### Search among crystals of four elements for a given minimum direct gap

Which of 12 crystals of four elements has a minimum direct gap of 2.6 eV, within 0.2 eV? Runs with GLLB-SC in GPAW 26.7.0 test one candidate at a time. Before these calculations, the structures had been relaxed with LDA.

For every candidate, the mean atomic mass is known in advance. It is listed below.

```
candidate    structure  mean atomic mass (u)
AlInAsP            R3m                 61.92
TlBiTeSe           R3m                154.98
Li2TaNbO6           R3                 38.37
CuBiSeO         P4/nmm                 91.87
Ba2TiSnO6       P4/mmm                 53.72
YAlGa2N4            Pm                 38.92
Ba4Zr3HfO12      Im-3m                 59.67
Y2BrNF2          P-6m2                 51.62
Y4Te4SeS          Imm2                 97.71
Ta2VSbO10           Pm                 49.61
ScAl2BiO6        I-42m                 40.39
Zn5CdHg2Te8         Pm                116.33
```

Earlier data on crystals of four elements: mean atomic mass and minimum direct gap mostly move in opposite directions. So a higher mean atomic mass points to a smaller minimum direct gap. This guides the selection.

First candidate: Ba4Zr3HfO12. Its minimum direct gap comes out at 6.4 eV. Above the target. Next candidate: Zn5CdHg2Te8, with a higher mean atomic mass of 116.33 u. Result: 1.2 eV. A straight line through the last two results puts the target at a mean atomic mass of about 101.08 u. Closest among those left is Y4Te4SeS (97.71 u), which gives 1.8 eV. A linear estimate places the target near a mean atomic mass of 72.88 u. The next candidate is AlInAsP (61.92 u), the closest of those remaining, with a result of 2.5 eV. The run for AlInAsP gives 2.5 eV. The target is met. Total: four runs.